Matching a chosen change in volume per atom within a set of cadmium-doped crystals

Which of these 14 cadmium-doped crystals reaches a change in volume per atom of 1.413 %, to within 0.100 %? To find out, we run PBEsol calculations in VASP 6.6.1, one crystal after another.

The table below lists the distance to the site's neighbours of each candidate, taken from earlier calculations.

```
candidate  crystal structure                                                             defect  mean distance to neighbours (Å)
Al2InN3                 P3m1                                         Cd-doped, cell of 36 atoms                            2.229
Cu3Ag3Au2               P4mm                                         Cd-doped, cell of 32 atoms                            2.756
MgZn2O3                   Cm                                         Cd-doped, cell of 36 atoms                            2.169
LaMgNi4                F-43m                                         Cd-doped, cell of 24 atoms                            2.959
TiNbAlC                P-6m2                                         Cd-doped, cell of 32 atoms                            2.987
Cu3AgI4                P-43m                                         Cd-doped, cell of 32 atoms                            2.966
SrMg2Sb2               P-3m1                                         Cd-doped, cell of 30 atoms                            2.895
AlB2                  P6/mmm                                         Cd-doped, cell of 24 atoms                            2.480
In3Ni2                 P-3m1                                         Cd-doped, cell of 30 atoms                            2.882
MgHfB4                  Pmmm                                         Cd-doped, cell of 24 atoms                            2.554
Mg2ZnO3                 C2/m                                         Cd-doped, cell of 36 atoms                            2.245
Cu2ZnSnS4                I-4  Cd-doped, +2% biaxial strain in the (001) plane, cell of 32 atoms                            2.517
CaRh2            cubic Laves                                         Cd-doped, cell of 24 atoms                            3.058
GaInSb2                 P3m1                                         Cd-doped, cell of 36 atoms                            2.753
```

For cadmium-doped crystals, earlier calculations suggest that as distance to the site's neighbours rises, change in volume per atom tends to fall. The choice of the next candidate follows this trend.

The first candidate is Cd-doped LaMgNi4, and its change in volume per atom comes out at 0.468 %. Too low, so we pick a candidate with a smaller distance to the site's neighbours. Cd-doped GaInSb2 has 2.753 Å and gives −0.450 %. The result for Cd-doped GaInSb2 moved away from the target, against the rule of thumb, so distance to the site's neighbours is clearly not the only thing that matters. Since we fell short, the next choice is Cd-doped Mg2ZnO3, with a smaller distance to the site's neighbours of 2.245 Å. Its result is 2.530 %. From the last two results, a linear estimate gives a distance to the site's neighbours of about 2.435 Å. Cd-doped AlB2, at 2.480 Å, is the closest remaining candidate, and the calculation gives 4.065 %. With Cd-doped AlB2, the result moved away from the target. The distance to the site's neighbours is a useful guide here, but not a complete one. We need to come down, so we try Cd-doped MgHfB4, whose distance to the site's neighbours of 2.554 Å is larger. The calculation gives 1.422 %. That matches 1.413 % within the tolerance, so this crystal is the one, found after five runs.